The target is a minimum direct gap of 7.420 eV for K2SiF6 (Fm-3m), within 0.005 eV. The setting to vary is the strain along [111] under uniaxial stress. Each run uses PBEsol in the unnamed plane-wave code. The search is limited to the settings -1.5, 0, +1.5 and +3 %.

A run at 0 % comes first. It returns 7.460 eV.

The result exceeds the target. We need a second point to see the trend. At +3 %, the value is 7.381 eV.

A straight line through the last two runs reaches the target at about +1.5 %. The nearest available setting is +1.5 %. It gives 7.423 eV.

That lies within the tolerance. The search took three runs.